We calculate the strain normal to the plane of Cu6Sn5 (C2/c) with MACE-MPA-0 in MACE 0.3.16 at several values of the biaxial strain in the (001) plane until it equals 1.70 % within 0.30 %. The search is restricted to the settings -3, -1.5, +1.5 and +3 %.

The run at -3 % comes out at 3.40 %. The value is too high. Since a crystal that is stretched in a plane usually gets thinner across it, the next setting is -1.5 %, which gives 1.59 %. This matches 1.70 % within the tolerance. The search ends after two runs.